Here we search for one setting. What volume per atom brings the band gap of ZnF2 (fluorite) to 3.26 eV? We accept any result within 0.08 eV. The runs use the unnamed code with PBE. Keep in mind that we cannot pick any setting we like. Runs exist for 8.086, 9.097, 9.602, 10.326 and 10.914 Å³ and nothing else.

The first run is at 9.097 Å³. It gives 4.20 eV. The value is above the target. With a single point we cannot yet see the direction. We try 10.326 Å³. The result is 3.58 eV.

Fit a straight line to the last two points. The target falls at roughly 10.96 Å³. So we run at 10.914 Å³, the nearest setting. We get 3.30 eV. That meets the tolerance. No further runs are needed.